Here the question is which of 13 films that contain tungsten gives a surface energy of 1.859 J/m². A deviation of 0.100 J/m² is allowed. The surface energy is calculated candidate by candidate, using PBE in VASP. We start from known values. Earlier calculations give the mean nearest-neighbour distance of all candidates, listed here.

| candidate | crystal structure | film | mean nearest-neighbour distance (Å) |
|---|---|---|---|
| BaWO4(001) | I4_1/a | 9.7 Å | 1.964 |
| NbWMo(100) | Fmm2 | 4.8 Å | 2.556 |
| VWC(100) | Pmn2_1 | 7.4 Å | 2.012 |
| HfWO4(100) | Cmmm | 10.2 Å | 1.978 |
| WO2(001) | P4_2/mnm | 5.4 Å | 1.918 |
| TiAl6W(010) | C2/m | 9.5 Å | 2.667 |
| WP2(100) | C2/m | 3.7 Å | 2.438 |
| WN(11-20) | WC type | 11.5 Å | 2.151 |
| TaWCO(11-20) | P3m1 | 6.1 Å | 2.006 |
| WMo2Si6(001) | C222 | 19.9 Å | 2.535 |
| GaW4S8(001) | F-43m | 14.7 Å | 2.338 |
| TaWMo(010) | Fmm2 | 9.2 Å | 2.735 |
| Ta2WSi6(001) | C222 | 6.6 Å | 2.580 |

Earlier results for films that contain tungsten show a trend. Those with a larger mean nearest-neighbour distance mostly have a higher surface energy. This guides the choice.

The first calculation is for TaWMo(010). It gives a surface energy of 2.789 J/m².

The value is too high. The next crystal, WP2(100), has a smaller mean nearest-neighbour distance: 2.438 Å. It gives 1.476 J/m².

The last two results define a straight line. That line meets the target at a mean nearest-neighbour distance near 2.525 Å. So WMo2Si6(001) is next, at 2.535 Å. It yields 1.934 J/m².

The search ends here. This crystal is the one sought.